# ZrTi3O8 (P-4m2): finding the biaxial strain in the (001) plane that gives the wanted band gap

Here we look for a biaxial strain in the (001) plane that brings the band gap of ZrTi3O8 (P-4m2) to 1.91 eV. The tolerance is 0.02 eV. The runs use PBE in GPAW 26.7.0. The calculations can be done at -2.4, -1.2, 0, +1.2 and +2.4 %. No other settings are available.

First run: at +1.2 %, we get 2.00 eV.

We are above the target, but one run gives no direction. The second run, at 0 %, gives 2.09 eV.

From the last two runs, a linear estimate puts the target at about +2.4 %. We take +2.4 %, the closest available. It gives 1.92 eV.

The search ends here, after three runs, since this result meets the target within the tolerance.